The aim is to find the strain along [100] under uniaxial stress at which LaAl2BiO6 (I-42m) has a density of 7.64 g/cm³, to within 0.01 g/cm³. Calculations were carried out with PBEsol in VASP 6.6.1. Calculations are available only at -0.75, 0, +0.75 and +1.5 %.

Starting at 0 %, the calculation returns 7.70 g/cm³.

The result up to this point is too high. Given that stretching a crystal usually lowers its density, the setting +0.75 % is taken next, and it gives 7.67 g/cm³.

From a linear estimate based on the last two runs, about +1.50 % is expected to give the target. The calculation is therefore run at +1.5 % and returns 7.64 g/cm³.

The tolerance is satisfied with this run, which concludes the search after three runs.